## Finding the pressure that gives CdO (rock salt) a chosen volume per atom

At which pressure does the volume per atom of CdO (rock salt) reach 13.038 Å³, within 0.030 Å³? Calculations with r2SCAN in the unnamed plane-wave code answer this. We are restricted to the settings 0, 2, 4, 6 and 8 GPa, since these are the only ones for which calculations can be run.

Starting at 6 GPa, we find 12.554 Å³.
It helps here to recall that pressure lowers the volume per atom. The value obtained so far is too low, so the next run uses 2 GPa, on the side this indicates, and yields 12.858 Å³.
The last two runs, joined by a straight line, point to roughly -0.4 GPa. At 0 GPa, the nearest available setting, the result is 13.027 Å³.
With this result inside the tolerance, the search is complete. It took three runs.